Search for the pressure that brings the lattice parameter c of Sc2Al2InN5 (Immm) to 15.4503 Å, within 0.0070 Å, using SevenNet-l3i5 calculations in SevenNet. Only 0, 1.5, 3, 4.5 and 6 GPa can be run, and nothing else is available.

The first calculation, at 0 GPa, comes out at 15.4866 Å. The result is too high, and pressure usually shortens the lattice parameters. Moved to 1.5 GPa accordingly, which gives 15.4485 Å. Result at 1.5 GPa is 15.4485 Å, which is within tolerance. Stopping here, two runs in all.